We ask at which pressure the elastic constant C12 of LiI (rock salt) reaches 15.45 GPa, within 0.50 GPa, and answer this with PBEsol calculations in Quantum ESPRESSO. Runs are available at 0, 1.5, 3 and 6 GPa and at no other settings.

A first run at 0 GPa returns 12.69 GPa. Because the first run was already at a limit of the range and came out too low, the remaining choices all fall on one side. 3 GPa was next in line and produced 18.05 GPa.

The linear estimate based on the last two runs is about 1.5 GPa. Running at 1.5 GPa, the nearest setting on offer, gives 15.44 GPa. This is within the tolerance of the target value, so the search ends here after three runs.